The biaxial strain in the (0001) plane at which Y3TiO6 (P-62m) reaches a target volume per atom

Which biaxial strain in the (0001) plane yields a volume per atom of 17.12 Å³ (within 0.02 Å³) for Y3TiO6 (P-62m)? We answer with r2SCAN calculations in VASP 6.6.1. Runs are possible at 0, +0.75, +1.5 and +2.25 %, and at no other setting.

We start at +2.25 % and obtain 17.58 Å³. The current result is too high. We use the fact that stretching a crystal usually gives it more volume and choose +1.5 % as the next setting. This run gives 17.43 Å³.

A straight line through the last two runs reaches the target at about -0.05 %. The nearest available setting, 0 %, gives 17.11 Å³. This matches the target 17.12 Å³ within the tolerance, so no further run is needed. The search uses three runs.